### Which biaxial strain in the (0001) plane puts the strain normal to the plane of SiC (P6_3mc) where we want it

The question is at which biaxial strain in the (0001) plane the strain normal to the plane of SiC (P6_3mc) reaches 1.09 %, within 0.20 %. I answered it with Tersoff calculations in LAMMPS. You can't pick an arbitrary value here. Runs are possible only at -3, -1.5, +1.5 and +3 %.

At +3 % the result is -0.50 %.

The value so far is too low. Since a crystal that is stretched in a plane usually gets thinner across it, the next setting to try is +1.5 %, and that gives -0.26 %.

The direction was right, but the change was too small. Going further, to -1.5 %, gives 0.30 %.

The last step helped but fell short, so the next run goes further, to -3 %. The result is 1.53 %.

This is a case where the available settings are simply too coarse. The results for the neighbours -3 % and -1.5 % bracket 1.09 %, but neither is within tolerance. The nearest is -3 %, at 1.53 %. A straight-line interpolation between the two suggests about -2.5 %.